Question: at which biaxial strain in the (110) plane does the volume per atom of MnCu2SnS4 (I-42m) reach 19.953 Å³, within 0.040 Å³? Calculations with PBEsol in VASP answer it. Only the following settings are available: 0, +1, +2 and +3 %.

The search begins at 0 %, with a result of 19.606 Å³. Because stretching a crystal usually gives it more volume and the current value is too low, the next setting to try is +1 %. This yields 19.820 Å³. From the last two runs, a straight line puts the target at about +1.6 %. At +2 % the value is 20.040 Å³. The search ends without a match. The target 19.953 Å³ falls between the results for +1 % and +2 %, two neighbouring settings. Neither lies within the tolerance. +2 % comes closest, at 20.040 Å³. Linear interpolation puts the target near +1.6 %.